# Finding the right pressure for a chosen lattice parameter c in Si4SnC5 (R3m)

At which pressure does the lattice parameter c of Si4SnC5 (R3m) reach 39.698 Å, to within 0.040 Å? Calculations with GFN1-xTB in tblite can answer that. Runs are possible at 0, 3, 6, 9 and 12 GPa, and at no other settings.

The search opens at 9 GPa, with a result of 39.234 Å. The result so far is too low, and physics points the way: pressure usually shortens the lattice parameters. Moving accordingly to 3 GPa gives 39.596 Å. Drawing a straight line through the last two results points to roughly 1.3 GPa. The closest setting on offer, 0 GPa, yields 39.796 Å. Here the search comes up empty. Results for the neighbouring settings 0 GPa and 3 GPa enclose the target of 39.698 Å, but both miss the tolerance. Closest is 0 GPa, at 39.796 Å, and a straight line between the two results meets the target near 1.5 GPa.